You wanted to know what strain along [100] under uniaxial stress brings the band gap of BaSrZr2O6 (Pmm2) to 3.274 eV, give or take 0.007 eV. I ran PBEsol calculations in VASP to find out. I should mention that I'm limited to -3, -2, -1 and 0 %, and runs at any other setting aren't possible.

Starting at -1 %, I obtained 3.257 eV. This falls short of the target. With only one point it is unclear in which direction to move, so the next run was at 0 %, which gave 3.225 eV. Fitting a straight line to the last two runs points to about -1.5 %. The run at -2 %, as close to that as the settings allow, gave 3.294 eV. So the search ends without a match. The target, 3.274 eV, falls between the results for the neighbouring settings -2 % and -1 %, and neither is within the tolerance. The closest result is 3.257 eV, for -1 %. On a straight line between the two, the target would be met at about -1.5 %.

For reference, here are all the runs described above, in the order I did them.

\begin{tabular}{lr}
\hline
strain (\%) & band gap (eV) \\
\hline
-1 & 3.257 \\
0 & 3.225 \\
-2 & 3.294 \\
\hline
\end{tabular}